# Screening of crystals that contain palladium for a chosen Young's modulus

To find which of 12 crystals that contain palladium has a Young's modulus of 208 GPa within 7 GPa, I calculated the candidates one by one using MACE at the MACE-MPA-0 level.

The volume per atom of each candidate is known from earlier calculations and is listed in the following table.

```
candidate      structure  volume per atom (Å³)
LaAl3Pd2          P6/mmm                 19.03
Pd3Ir         Cu3Au type                 14.95
K2PdF4            I4/mmm                 17.85
MnFeNi2PdPt3        Amm2                 13.91
Ni5Pd3            I4/mmm                 12.72
CuAu2Pd3Sn2         Pmm2                 17.12
LaZnPd2         P6_3/mmc                 20.87
Co3Ni2Pd            P3m1                 11.82
LaNiPd4             Cmmm                 18.17
Fe3Pd               C2/m                 13.04
Fe9Pd2Pt          P4/mmm                 13.03
ThHfPd6         P6_3/mmc                 17.46
```

The choice was guided by earlier results for crystals that contain palladium, in which a larger volume per atom mostly came with a lower Young's modulus.

I began with CuAu2Pd3Sn2, which gave 57 GPa.

The value was too low. Co3Ni2Pd has a smaller volume per atom (11.82 Å³) and gave 252 GPa.

From the last two results, a linear estimate pointed to a volume per atom of about 13.02 Å³. Among the remaining candidates, Fe9Pd2Pt was closest, with 13.03 Å³, and its result was 115 GPa.

I estimated the required volume per atom at about 12.21 Å³ with a straight line through the last two points. Ni5Pd3, at 12.72 Å³, was the closest match left and gave 211 GPa.

This crystal is the one that was sought, and the search ended after four runs.